# Search over strain along [001] under uniaxial stress for a chosen mean nearest-neighbour distance in Ba2ZrTiO6 (P4/mmm)

Search over the strain along [001] under uniaxial stress for Ba2ZrTiO6 (P4/mmm), target mean nearest-neighbour distance 2.1656 Å, tolerance 0.0007 Å. Method PBEsol, program VASP. Settings that can be run are limited to -2, -1, 0, +1 and +2 %.

The first calculation, at 0 %, yields 2.1743 Å. With the value too high, -1 % is taken next, since stretching a crystal usually moves its atoms apart. Obtained: 2.1711 Å. The last two runs, joined by a straight line, put the target near -2.7 %. At -2 %, the nearest setting, the result is 2.1653 Å. The target was 2.1656 Å, and this result is within tolerance. Done.